For MoSe2 (P6_3/mmc), we seek the number of layers at which the ionisation energy comes to 5.27 eV within 0.02 eV, using PBE+D3(BJ) calculations in VASP 6.6.1. Calculations are available only at 1, 2, 3 and 4 layers, so the answer must be chosen from these settings.

In the first run, at 4 layers, the value obtained is 4.93 eV.

The opening run, at the outermost setting, returned a value that is too low. The remaining candidates all lie on one side of it, so 2 layers follows, with a result of 5.04 eV.

Moving on in the same direction to 1 layer gives 5.28 eV, since the previous step had not gone far enough.

With this result inside the tolerance, the search stops.

All runs discussed so far are collected in the following table in chronological order.

| layers | ionisation energy (eV) |
|---|---|
| 4 | 4.93 |
| 2 | 5.04 |
| 1 | 5.28 |